Among 13 lead-doped crystals that contain oxygen, we want one whose substitution energy is 4.1 eV, within 0.3 eV. The substitution energy comes from MACE-MPA-0 calculations in MACE, one crystal at a time. Earlier calculations give the change in volume per atom of each candidate. The table lists them.

```
candidate,crystal structure,defect,change in volume (%)
Sc6In2O,Fm-3m,"Pb-doped, cell of 36 atoms",0.3
Al4Bi2O9,Pbam,"Pb-doped, cell of 30 atoms",0.3
BaIn2O4,P2_1/m,"Pb-doped, cell of 28 atoms",2.0
SrTiO3,cubic perovskite,"Pb-doped, cell of 35 atoms",0.4
AlGa3O6,R3,"Pb-doped, cell of 40 atoms",4.6
Ba2TaBiO6,R-3,"Pb-doped, cell of 40 atoms",0.5
InCuO2,R-3m,"Pb-doped, cell of 28 atoms",3.5
LiAl4Cu3O8,C2,"Pb-doped, cell of 32 atoms",4.8
Ga4InCu3O8,Pmm2,"Pb-doped, cell of 32 atoms",5.5
Sc6TeO12,R-3,"Pb-doped, cell of 38 atoms",1.7
TaInSi2O8,I-4m2,"Pb-doped, cell of 48 atoms",1.6
ScGaIn2O6,R3,"Pb-doped, cell of 40 atoms",3.0
ScTaO4,P2/c,"Pb-doped, cell of 24 atoms",4.1
```

Earlier results for lead-doped crystals that contain oxygen show a pattern. Those with a larger change in volume per atom mostly have a higher substitution energy. This guides our choice.

1. First we calculate Pb-doped InCuO2. Its substitution energy is 1.7 eV.
2. Too low. We move to a larger change in volume per atom and choose Pb-doped Ga4InCu3O8, whose change in volume per atom is 5.5 %. The result is 3.9 eV.

This matches the target of 4.1 eV. The search ends here.